Of 13 films that contain chlorine, we looked for one with an ionisation energy of 5.782 eV to within 0.100 eV, calculating the ionisation energy with PBE in VASP for one candidate at a time.

The table below lists the band gap of each candidate from earlier calculations.

| candidate | crystal structure | film | band gap (eV) |
|---|---|---|---|
| KCdCl3(010) | Pnma | 8.1 Å | 3.7 |
| Na4AgCl5(100) | Immm | 6.0 Å | 1.5 |
| TlCl(001) | rock salt | 13.1 Å | 3.1 |
| Li3AgBrCl3(100) | I4mm | 12.9 Å | 2.6 |
| Na3Ag2Cl5(11-20) | R-3m | 6.1 Å | 2.5 |
| K3BrCl2(001) | Immm | 13.8 Å | 4.2 |
| K5BrCl4(11-20) | R-3m | 9.1 Å | 4.0 |
| SrCa2Cl2F4(110) | – | 10 Å, Cl at the surface | 5.5 |
| Cs3K2Cl5(110) | P4/mmm | 11.5 Å | 4.2 |
| KCl(110) | – | 9 Å, K at the surface | 4.3 |
| CsRb2Cl3(001) | – | 11 Å, Rb at the surface | 4.4 |
| CaCdAsCl(11-20) | P-6m2 | 9.3 Å | 1.5 |
| LaCl3(0001) | P6_3/m | 4.4 Å | 4.5 |

The choice was guided by earlier results for films that contain chlorine: a larger band gap mostly went with a higher ionisation energy. First, Cs3K2Cl5(110) was calculated and gave 5.349 eV. Too low: the next choice was LaCl3(0001), whose band gap was larger at 4.5 eV. The result was 8.249 eV. To bring the value down, we picked KCl(110), with a smaller band gap of 4.3 eV, and obtained 5.833 eV. It met the target of 5.782 eV, so no further crystals were examined.